At which biaxial strain in the (001) plane the net spin moment per atom of Fe5Co2 (Fmmm) comes to 2.29 μB, within 0.01 μB, is settled here by calculations with PBE in the unnamed plane-wave code. Within this work, runs are possible at -2.4, -1.2, 0, +1.2 and +2.4 % and at no other settings.

At 0 %, the first run yields 2.27 μB.

The value is too low. Which way to move is not yet known from one run, so -2.4 % is tried next and gives 2.21 μB.

According to a linear estimate from the last two runs, the target lies near +0.8 %. The closest available setting, +1.2 %, gives 2.29 μB.

This is within the tolerance, so the search ends here.

All of the runs described so far are summarised below, in the sequence in which they were performed.

| strain (%) | net moment per atom (μB) |
|---|---|
| 0 | 2.27 |
| -2.4 | 2.21 |
| 1.2 | 2.29 |